The biaxial strain in the (001) plane at which Ta3Al3N8 (Pm) attains a strain normal to the plane of -1.51 %, within 0.10 %, is sought through calculations with PBEsol in VASP 6.6.1. Results are available solely for -1.5, -0.75, +0.75 and +1.5 %.

At -1.5 % the result is 1.46 %.

It is known that a crystal that is stretched in a plane usually gets thinner across it. As the value obtained so far is too high, +0.75 % is chosen next and yields -0.72 %.

A straight line through the last two runs reaches the target at about +1.57 %, and the nearest available setting, +1.5 %, gives -1.44 %.

This is within the tolerance of the target, and the search ends.

The table below gives every run in sequence.

```
strain (%)  normal strain (%)
-1.5                     1.46
0.75                    -0.72
1.5                     -1.44
```